Among 14 crystals that contain niobium, one with a maximum zone-centre phonon frequency without LO shift of 437.63 cm⁻¹ (tolerance 20.00 cm⁻¹) is sought. Each candidate is calculated in turn at the r2SCAN level in the unnamed code.

Values of volume per atom for each candidate, from earlier calculations, are listed below.

```
candidate,volume per atom (Å³)
NbMo3N4 (P-6m2),10.2
ZrNbN2 (P4/mmm),11.4
NbMo3 (Cmmm),16.2
NbSi2 (Cmcm),15.0
Nb2CuRu (I4/mmm),15.2
TaNb2C3 (P-3m1),11.2
NbWSi4 (Cmmm),14.0
TaNbIn2O8 (P2),12.1
Li2NbBiO6 (R-3),11.2
HfNbC2 (I4_1/amd),11.8
NbGaBr6 (R-3),31.7
Sr2NbGaO6 (Fm-3m),12.3
Nb2AsC (P6_3/mmc),14.4
ZrNb2MoN4 (P-6m2),10.8
```

For crystals that contain niobium, earlier results indicate that a larger volume per atom mostly goes with a lower maximum zone-centre phonon frequency without LO shift. The next candidate is chosen on this basis. Starting with TaNbIn2O8, the result is 814.78 cm⁻¹. The result exceeds the target. The next candidate has a larger volume per atom: NbMo3 (16.2 Å³), which gives 258.80 cm⁻¹. From a straight line through the two most recent results, the target lies at a volume per atom of about 14.9 Å³. The next run is therefore NbSi2 (volume per atom 15.0 Å³), giving 449.14 cm⁻¹. This crystal is the one sought, and the search ends.